Which share of Al replaced by Ga gives AlP (zinc blende) a volume per atom of 20.67 Å³, within 0.01 Å³? Calculations with MS2 in GPAW settle this. Only 0, 25, 50, 75 and 100 % are available as settings for the runs.

At 0 %, the first calculation yields 20.52 Å³.

We begin at the edge of the range and get a value that is too low. This leaves one direction open, so we continue with 50 % and obtain 20.62 Å³.

From the last two runs, a linear estimate gives about 75 %. The nearest setting we can use is 75 %, and it gives 20.67 Å³.

The result falls within the tolerance, and we stop after three runs.